# Candidate search for a specified formation energy among crystals that contain zinc

This search looked for a crystal among 10 crystals that contain zinc whose formation energy was -0.6235 eV/atom to within 0.0700 eV/atom. Each candidate was calculated separately with r2SCAN+rVV10 in the unnamed plane-wave code.

For each candidate, mean nearest-neighbour distance was available from earlier calculations and is shown here.

| candidate | structure | mean nearest-neighbour distance (Å) |
|---|---|---|
| ZnBe3Te3S | R3m | 2.3067 |
| Li2Nb2ZnO7 | I4/mmm | 2.0091 |
| ZnS | Cmcm | 2.4180 |
| ZnMoO4 | P2/c | 1.8492 |
| ZnS | P6_222 | 2.3648 |
| ZnSiO3 | R-3 | 1.8080 |
| Mg2ZnCdSe4 | P4/mmm | 2.7397 |
| ZnWO4 | I4_1/a | 1.8417 |
| ZnCuO2 | P-4m2 | 1.9508 |
| HgZnTe2 | I-42d | 2.6815 |

Earlier results for crystals that contain zinc showed that those with a larger mean nearest-neighbour distance mostly had a higher formation energy. This guided the choice of candidates.

For the first candidate, ZnS (P6_222), the calculated formation energy was -0.8586 eV/atom. To bring the value up toward the target, HgZnTe2 was taken next for its larger mean nearest-neighbour distance of 2.6815 Å. The result was -0.3414 eV/atom. A straight line through the last two results gave about 2.5088 Å for the mean nearest-neighbour distance at the target. The candidate left closest to this was ZnS (Cmcm), at 2.4180 Å, and it gave -0.6513 eV/atom. With a result within the tolerance around the target of -0.6235 eV/atom, this crystal was taken as the match after three runs.